Which of 14 crystals of space group Fddd has a formation energy of -0.4507 eV/atom, within 0.0400 eV/atom? The formation energy is calculated for one candidate at a time with MACE-MPA-0 in MACE. The table below lists the mean nearest-neighbour distance of each candidate, taken from earlier calculations.

```
candidate,mean nearest-neighbour distance (Å)
TiSi2,2.54
Na2SO4,1.75
CrSn2,2.79
TiGe2,2.65
NbSn2,2.89
In2Ru,2.84
TaSi2,2.59
In2Ir,2.76
Al2Ru,2.58
LiAuS,2.41
Ag2SO4,1.74
LiAuO,2.05
MnSn2,2.80
K2Pd3Te4,2.91
```

Among crystals of space group Fddd, a larger mean nearest-neighbour distance has mostly gone with a higher formation energy in earlier results, and the search uses this as a guide.

1. Starting with CrSn2, the calculation gives 0.1382 eV/atom.
2. Too high. Moving to a smaller mean nearest-neighbour distance, the next choice is LiAuS (2.41 Å), which yields -0.7272 eV/atom.
3. From a linear estimate through the last two results, the target lies near a mean nearest-neighbour distance of 2.53 Å. The closest remaining candidate is TiSi2, at 2.54 Å, which gives -0.5605 eV/atom.
4. According to a straight line through the last two results, the target corresponds to a mean nearest-neighbour distance near 2.63 Å. TiGe2, whose mean nearest-neighbour distance of 2.65 Å is closest among those left, yields -0.4338 eV/atom.

That is close enough to -0.4507 eV/atom, so the search stops after four runs.